Volume per atom of Mg2As2O7 (C2/m) as a function of biaxial strain in the (001) plane

Calculations with PBEsol in SIESTA 5.4.2 are used to determine the biaxial strain in the (001) plane at which Mg2As2O7 (C2/m) has a volume per atom of 12.14 Å³, within 0.03 Å³. Calculations are available only at -2, -1, 0, +1 and +2 %, so the question can be answered only for these settings.

Starting at +2 %, the calculation returns 12.33 Å³. Given that stretching a crystal usually gives it more volume, and that the present value is too high, the setting +1 % follows. Its result is 12.20 Å³. Although the last step went the right way, it fell short, so the next run is made further on at 0 %. It yields 12.07 Å³. The target 12.14 Å³ falls between the results for 0 % and +1 %, which are adjacent settings. Both miss the tolerance. Closest: +1 %, at 12.20 Å³. A straight line between the two results crosses the target near +0.5 %.